### Search among crystals that contain cadmium for a given band gap

This entry records a search among 13 crystals that contain cadmium for one with a band gap of 1.604 eV, to within 0.100 eV. Candidates are calculated one after another using PBE+D3(BJ) in CP2K 2026.2. Structural relaxation was carried out separately, with PBEsol, before the present calculations.

As a guide, the mean atomic mass of each candidate is tabulated below.

```json
[
  {"candidate": "Mg3CdH2F6", "structure": "C2/m", "mean atomic mass (u)": 25},
  {"candidate": "ZnCd7Te8", "structure": "P3m1", "mean atomic mass (u)": 117},
  {"candidate": "BaNa4SrCd2Sb4", "structure": "Pm", "mean atomic mass (u)": 86},
  {"candidate": "HgCdTe2", "structure": "P3m1", "mean atomic mass (u)": 142},
  {"candidate": "Cd2As2O7", "structure": "C2/m", "mean atomic mass (u)": 44},
  {"candidate": "Cd2AsCl", "structure": "R3m", "mean atomic mass (u)": 84},
  {"candidate": "MgZn2CdO4", "structure": "Cm", "mean atomic mass (u)": 41},
  {"candidate": "Zn2Cd4Se3S3", "structure": "Pm", "mean atomic mass (u)": 76},
  {"candidate": "Zn2Cd2TeSe2S", "structure": "P3", "mean atomic mass (u)": 84},
  {"candidate": "Cd5TeSeS3", "structure": "R3m", "mean atomic mass (u)": 86},
  {"candidate": "Mg2ZnCdO4", "structure": "C2", "mean atomic mass (u)": 36},
  {"candidate": "ZnCdC2O6", "structure": "R-3", "mean atomic mass (u)": 30},
  {"candidate": "HgCdSe2", "structure": "P3m1", "mean atomic mass (u)": 118}
]
```

The choice is guided by a trend seen in earlier results for crystals that contain cadmium: where the mean atomic mass is higher, the band gap is mostly smaller.

The search began with HgCdTe2. Its band gap came out as 0.000 eV. As the value is too low, the search moved to a lower mean atomic mass, choosing ZnCd7Te8 (117 u). The calculation gave 0.713 eV. The result falls short of the target. The next candidate is therefore BaNa4SrCd2Sb4, whose mean atomic mass is lower at 86 u. Its result was 0.151 eV. Against expectation, BaNa4SrCd2Sb4 gave a result further from the target. The mean atomic mass does not account for everything, and the search goes on. As the value is too low, the search moved to a lower mean atomic mass, choosing Cd2As2O7 (44 u). The calculation gave 1.652 eV. Cd2As2O7 meets the target of 1.604 eV, with 1.652 eV. The search took four runs.